# Among crystals of four elements, a crystal with the wanted bulk modulus

Goal: find, among 11 crystals of four elements, a crystal whose bulk modulus is 141.0 GPa give or take 5.0 GPa. Method: PET-OMAD-S+D3(BJ), code: UPET, one crystal per run. The following table collects the volume per atom of the candidates from earlier calculations.

\begin{tabular}{lrr}
\hline
candidate & structure & volume per atom (Å³) \\
\hline
SiGePbN4 & Pm & 12.601 \\
Y2ScGaN4 & R-3m & 11.949 \\
BiSb5Te6Se3 & Cm & 28.327 \\
GaBiTeO6 & P312 & 12.890 \\
Si3Ge2SnN8 & Pm & 11.733 \\
ZnCd3Te2Se2 & Pm & 28.517 \\
Mo4TeSe3S4 & P3m1 & 17.911 \\
YSc2InN4 & I-4m2 & 12.042 \\
Na4VInO6 & Cm & 14.291 \\
Al5GaP4N2 & Cm & 16.173 \\
Al2Ga4P5N & C2 & 17.810 \\
\hline
\end{tabular}

Earlier results tell us that for crystals of four elements, the bulk modulus is mostly lower when the volume per atom is larger. That guides the choice here. We begin with Mo4TeSe3S4 and obtain 75.0 GPa. The result is below the target. We move to a smaller volume per atom and pick Si3Ge2SnN8 (11.733 Å³), which gives 148.2 GPa. Drawing a straight line through the last two points, we expect the target near a volume per atom of 12.341 Å³. So we take SiGePbN4 (12.601 Å³) and get 145.8 GPa. The result lies within the tolerance, so this crystal is the one we wanted.